For Al4GaSb5 (Cm), which biaxial strain in the (100) plane brings the volume per atom to 31.23 Å³, within 0.10 Å³? Each trial is a PET-OMat-S calculation in UPET. The available settings are -2.4, -1.2, 0, +1.2 and +2.4 %. There are no runs at any other setting.

We start at 0 %. That gives 30.19 Å³. We know that stretching a crystal usually gives it more volume. With the current value too low, that points to +1.2 %, and the run there gives 30.69 Å³. On a straight line through the last two results, the target sits at about +2.5 %. At +2.4 %, the nearest setting, we get 31.21 Å³. That is within the tolerance, so the search stops here.